### Mean nearest-neighbour distance of NiO (R-3m) as a function of biaxial strain in the (0001) plane

We search for the biaxial strain in the (0001) plane that brings the mean nearest-neighbour distance of NiO (R-3m) to 2.095 Å within 0.001 Å, using PBE in VASP. The setup permits calculations at -3, -2, -1 and 0 % and at no other settings.

A first calculation at -1 % returns 2.090 Å. The current result is too low, and stretching a crystal usually moves its atoms apart. The search therefore tries 0 % next and obtains 2.096 Å. This lies within the tolerance around the target of 2.095 Å, so the search stops after two runs. Interpolation places exactly 2.095 Å at about -0.17 %.